Searching sheets that contain chromium for a target ionisation energy

We look among 9 sheets that contain chromium for an ionisation energy of 5.90 eV within 0.04 eV, calculating one candidate after another with LDA in CP2K.

Each candidate's mean nearest-neighbour distance, taken from earlier calculations, is listed below.

| candidate | form | mean nearest-neighbour distance (Å) |
|---|---|---|
| CrGeTe3 | 2 layers | 2.565 |
| CrBr3 | single layer | 2.461 |
| CrCl3 | single layer | 2.299 |
| CrBrO | single layer | 2.104 |
| CrGaS2Br2 | 2 layers | 2.413 |
| CrSBr | single layer | 2.381 |
| CrSnTe3 | single layer | 2.719 |
| CrSiTe3 | single layer | 2.503 |
| CrI3 | single layer | 2.679 |

For sheets that contain chromium, earlier results link a larger mean nearest-neighbour distance mostly to a lower ionisation energy. The next candidate is picked accordingly. Start with CrSnTe3: 5.16 eV. The result is too low. CrGaS2Br2, with the smaller mean nearest-neighbour distance of 2.413 Å, follows and gives 5.87 eV. This matches 5.90 eV within the tolerance, so this crystal is the one looked for.